**Finding the pressure at which ZnAlGaS4 (I-4) reaches a target volume per atom**

The goal is to find the pressure that brings the volume per atom of ZnAlGaS4 (I-4) to 20.303 Å³, with a tolerance of 0.070 Å³. Each run is an r2SCAN calculation in VASP 6.6.1. The settings you can choose from are 0, 0.5, 1 and 2 GPa, and nothing in between can be run.

The calculation at 0 GPa comes out at 20.855 Å³. So far the value is too high. Since pressure lowers the volume per atom, the next run uses 0.5 GPa, which gives 20.655 Å³.

The linear estimate from the last two runs is about 1.38 GPa. Of the available settings, 1 GPa is nearest. It gives 20.467 Å³. This is an improvement, but not yet enough, so we continue to 2 GPa and get 20.112 Å³. So 1 GPa and 2 GPa bracket the target of 20.303 Å³, yet neither result is close enough. The nearer one is 1 GPa, giving 20.467 Å³. If we draw a straight line between the two results, it reaches the target at roughly 1.46 GPa.